Among 8 crystals with the cubic Laves structure, we look for one with an elastic constant C12 of 42.91 GPa, to within 4.00 GPa. Candidates are calculated one after another with PET-OMAD-S in UPET 0.3.1.

For each candidate, the volume per atom is already available from previous calculations:

<table>
<tr><th>candidate</th><th>volume per atom (Å³)</th></tr>
<tr><td>KSb2</td><td>30.8</td></tr>
<tr><td>NaAg2</td><td>20.2</td></tr>
<tr><td>MgCu2</td><td>13.9</td></tr>
<tr><td>HfNi2</td><td>13.3</td></tr>
<tr><td>ScPt2</td><td>17.0</td></tr>
<tr><td>ScNi2</td><td>13.2</td></tr>
<tr><td>HfW2</td><td>17.9</td></tr>
<tr><td>LuAl2</td><td>18.8</td></tr>
</table>

For crystals with the cubic Laves structure, earlier results indicate that the elastic constant C12 is mostly lower where the volume per atom is larger. The choice of candidates follows this trend. The search begins with MgCu2, which gives 72.54 GPa. Too high. Next is a crystal with a larger volume per atom, namely ScPt2 (17.0 Å³), which gives 145.69 GPa. Against expectation, ScPt2 moved the result away from the target. The volume per atom alone does not determine the outcome. The search goes on. To lower the result, KSb2 is taken next, with a larger volume per atom of 30.8 Å³. It gives 26.74 GPa. The value is below the target. The next candidate, LuAl2, has a smaller volume per atom of 18.8 Å³ and yields 43.19 GPa. This crystal meets the target 42.91 GPa within the tolerance, so it is the one sought. The search ends after four runs.